The aim is to find the share of S replaced by Se at which Zn7HgS8 (Pm) has a lattice parameter b of 4.00 Å within 0.01 Å, using SevenNet-l3i5 calculations in SevenNet 0.13.0. Runs are available only at 0, 12.5, 50, 87.5 and 100 %.

The search starts at 100 %, where the value is 4.09 Å. The first result, obtained at the outermost setting, exceeds the target. All remaining settings therefore lie in one direction, and the next run, with 50 %, gives 4.00 Å. This is within the tolerance, and the search ends.